Search among crystals with the rock-salt structure for a given Fermi velocity

Target: a Fermi velocity of 8.159 ×10⁵ m/s, within 0.300 ×10⁵ m/s, among 11 crystals with the rock-salt structure. Each candidate is calculated in turn with PBEsol in Quantum ESPRESSO. Relaxation of the structures was done earlier, with PBE, a different method.

Known in advance for all candidates is the mean atomic mass, given in the following table.

```json
[
  {"candidate": "TaB", "mean atomic mass (u)": 95.9},
  {"candidate": "InP", "mean atomic mass (u)": 72.9},
  {"candidate": "SiSn", "mean atomic mass (u)": 73.4},
  {"candidate": "CdTe", "mean atomic mass (u)": 120.0},
  {"candidate": "TiC", "mean atomic mass (u)": 29.9},
  {"candidate": "HfN", "mean atomic mass (u)": 96.2},
  {"candidate": "SiPb", "mean atomic mass (u)": 117.6},
  {"candidate": "YSi", "mean atomic mass (u)": 58.5},
  {"candidate": "SiC", "mean atomic mass (u)": 20.0},
  {"candidate": "ZrN", "mean atomic mass (u)": 52.6},
  {"candidate": "MnO", "mean atomic mass (u)": 35.5}
]
```

Previous results for crystals with the rock-salt structure indicate that a higher mean atomic mass mostly comes with a higher Fermi velocity. Candidates were chosen with this in mind.

A first calculation, for YSi, gives 5.339 ×10⁵ m/s. The result is too low, so a crystal with a higher mean atomic mass is taken next: TaB, with 95.9 u. It gives 6.185 ×10⁵ m/s. Since the last value falls short of the target, a candidate with a higher mean atomic mass is chosen. SiPb (117.6 u) gives 13.332 ×10⁵ m/s. A straight line through the last two points meets the target at a mean atomic mass of about 101.9 u. HfN is taken as nearest, at 96.2 u, and gives 10.685 ×10⁵ m/s. Result of the search: no match. The mean atomic mass of the wanted crystal is bounded by the results so far and by the search rule to the range from 95.9 u to 96.2 u. The untried candidates include no crystal in this range. The closest value, 6.185 ×10⁵ m/s, was obtained for TaB.